# Finding the biaxial strain in the (0001) plane that gives MgGeN2 (P3m1) a chosen mean nearest-neighbour distance

Which biaxial strain in the (0001) plane gives MgGeN2 (P3m1) a mean nearest-neighbour distance of 1.880 Å within 0.001 Å? Runs with PET-MAD-S 1.6 in UPET answer this. Only the settings -0.5, 0, +0.5 and +1 % are available for runs.

First run at 0 % gives 1.872 Å. The result is too low, and stretching a crystal usually moves its atoms apart. The search therefore continues with +0.5 %, giving 1.876 Å. A straight line through the last two results points to about +1.00 %. The nearest setting, +1 %, gives 1.880 Å. With 1.880 Å at +1 %, the target of 1.880 Å is met after three runs.

Each run above, listed in sequence:

\begin{tabular}{lr}
\hline
strain (\%) & mean nearest-neighbour distance (Å) \\
\hline
0 & 1.872 \\
0.5 & 1.876 \\
1 & 1.880 \\
\hline
\end{tabular}